**Finding the biaxial strain in the (0001) plane that gives Zr2SnC (P6_3/mmc) a wanted strain normal to the plane**

I ask at which biaxial strain in the (0001) plane the strain normal to the plane of Zr2SnC (P6_3/mmc) reaches -1.043 %, within 0.100 %, and answer it with PBEsol calculations in VASP. Only the settings -1.5, -0.75, +0.75 and +1.5 % are open to calculation.

A first calculation at +0.75 % yields -0.562 %. The value so far is too high. Since a crystal that is stretched in a plane usually gets thinner across it, I move to +1.5 %, which gives -1.065 %. This result lies close enough to -1.043 %, and the search ends after two runs.